This section identifies which of 10 films that contain aluminium has a band gap of 1.7 eV, within 0.1 eV. The band gap is calculated for one candidate at a time with r2SCAN in VASP 6.6.1.

Values of mean nearest-neighbour distance for the candidates, obtained in earlier calculations, are collected in the table below.

```
candidate         crystal structure    film  mean nearest-neighbour distance (Å)
HfAl(110)                      Cmcm  12.3 Å                               2.7256
Al2GaB3N6(10-10)               P31m  12.8 Å                               1.6055
AlGa2InP4(010)                   Cm   9.8 Å                               2.3579
AlB2(11-20)                  P6/mmm   6.0 Å                               1.8999
Al5Ag(100)                     C2/m   7.0 Å                               2.8264
ScAl2GaO6(10-10)              P-3m1  10.9 Å                               1.8732
Al4CuRu(100)                   I422  11.9 Å                               2.4784
Al5SbAs2P2(010)                Imm2   4.0 Å                               2.3632
AlInP2(100)                  Pmn2_1   6.0 Å                               2.3780
Al2InSb3(010)                  Imm2  13.5 Å                               2.6905
```

In earlier work on films that contain aluminium, crystals with a larger mean nearest-neighbour distance were mostly found to have a smaller band gap. The search uses this tendency to select candidates.

The initial calculation, for AlGa2InP4(010), yields 1.9 eV. This is too high, so a crystal with a larger mean nearest-neighbour distance is taken next: AlInP2(100), whose mean nearest-neighbour distance is 2.3780 Å. It gives 1.5 eV. This is too low, so a crystal with a smaller mean nearest-neighbour distance is taken next: Al5SbAs2P2(010), whose mean nearest-neighbour distance is 2.3632 Å. It gives 1.6 eV. With its result inside the tolerance, this crystal is the one sought, and no further candidates are examined.